For Mo2Se3S (P3m1), the question is which biaxial strain in the (0001) plane gives a band gap of 0.677 eV within 0.003 eV. Each run is a PBE+D3(BJ) calculation in VASP 6.6.1. The answer is limited to the computed settings, which are -1.5, -0.75, 0, +0.75 and +1.5 %.

A first calculation at +0.75 % yields 0.652 eV. The value is below the target. With one point the direction is unknown, so the next run is at 0 %, giving 0.668 eV. A linear estimate through the last two points gives about -0.42 %, so the next run is at -0.75 %. It yields 0.684 eV. The search ends without a setting that satisfies the tolerance. The results for the neighbours -0.75 % and 0 % lie on either side of 0.677 eV. The better of the two is -0.75 %, at 0.684 eV. Linear interpolation between them suggests a setting of about -0.42 %.